Sought: a crystal among 10 crystals of space group Pmmm with a density of states near the Fermi level of 0.490 states/eV per atom, to within 0.020 states/eV per atom. Calculations use r2SCAN in VASP 6.6.1, one candidate after another. Before these calculations, all structures had been relaxed with PBE. Already available for each candidate is its mean atomic mass, as follows.

| candidate | mean atomic mass (u) |
|---|---|
| CoNiMo2 | 77.4 |
| HfTi2TaSi4 | 70.9 |
| Zr2TiNbSi4 | 54.4 |
| TiAlCoPt | 82.2 |
| MnCoNiPt | 91.9 |
| Al2NiPt | 76.9 |
| ZrHfSi2 | 81.5 |
| ScTaB4 | 44.9 |
| ScNbH2 | 35.0 |
| CoNiPt2 | 126.9 |

Earlier results for crystals of space group Pmmm show that those with a higher mean atomic mass mostly have a higher density of states near the Fermi level, and this guides the choice.

1. The first calculation, for ScNbH2, gives 0.384 states/eV per atom.
2. That lies below the target. Choosing a higher mean atomic mass leads to Zr2TiNbSi4, at 54.4 u, which gives 0.482 states/eV per atom.

It is therefore the crystal that was sought, and no further candidates need checking.